Finding the strain along [001] under uniaxial stress that gives SrTe (rock salt) a chosen mean nearest-neighbour distance

This section follows a search for the strain along [001] under uniaxial stress at which the mean nearest-neighbour distance of SrTe (rock salt) equals 3.2420 Å within 0.0070 Å, using PET-MAD-S 1.6+D3(BJ) in UPET 0.3.1. It is worth keeping in mind that the runs are limited to a fixed set of settings, namely -3, -2, -1 and 0 %.

The first run, at 0 %, gives 3.3236 Å. Our current result is too high. We know from physics that stretching a crystal usually moves its atoms apart. This points to -2 % as the next setting, and the calculation gives 3.2567 Å. We continue in the same direction to -3 %, since the last step did not go far enough, and obtain 3.2235 Å. No setting meets the tolerance. The target of 3.2420 Å falls between the results for the neighbouring settings -3 % and -2 %, and there is no setting between these two to try. Of the two, -2 % comes closer, giving 3.2567 Å. Interpolating linearly, we would expect the target near -2.4 %.